To find which of 12 crystals that contain copper reaches a shear modulus of 60.0 GPa within 1.0 GPa, we ran MEAM calculations in LAMMPS 22 Jul 2025, one candidate at a time.

Values of mean nearest-neighbour distance for all candidates were available from earlier calculations:

```
candidate,structure,mean nearest-neighbour distance (Å)
CoCu3,Cmmm,2.53
Ni2Cu5,C2/m,2.52
CoCu,R-3m,2.52
Cu5Pt,P2/m,2.56
NiCu4,R-3m,2.53
Co5Cu,P-6m2,2.49
CoCu3,R-3m,2.54
CoCu5,P2/m,2.54
Cu4Pt,R-3m,2.56
Co7Cu,C2/m,2.49
Co2Cu,C2/m,2.50
CoCu2,P-3m1,2.53
```

The choice followed earlier results for crystals that contain copper, in which a larger mean nearest-neighbour distance was mostly accompanied by a lower shear modulus.

A first calculation for CoCu3 (R-3m) gave 57.6 GPa.

Since the result was too low, we chose CoCu3 (Cmmm), with a smaller mean nearest-neighbour distance (2.53 Å). Its result was 59.7 GPa.

This crystal met 60.0 GPa, which ended the search after two runs.